## The pressure needed for a chosen band gap in BaSnO3 (cubic perovskite)

Target: a band gap of 2.19 eV for BaSnO3 (cubic perovskite), with a tolerance of 0.07 eV. We vary the pressure and calculate each case with PBEsol in VASP 6.6.1. Any run has to use one of 0, 5, 10 and 20 GPa. Settings in between are not available.

At 0 GPa the result is 0.82 eV. The first run used a setting at the end of the range. Its result was too low. Only settings on one side remain. The next run uses 5 GPa. It gives 1.21 eV. Fit a straight line to the last two results and the target lands at roughly 17.6 GPa. At 20 GPa, the nearest setting, we get 2.19 eV. That lands within the tolerance around the target 2.19 eV, and we stop.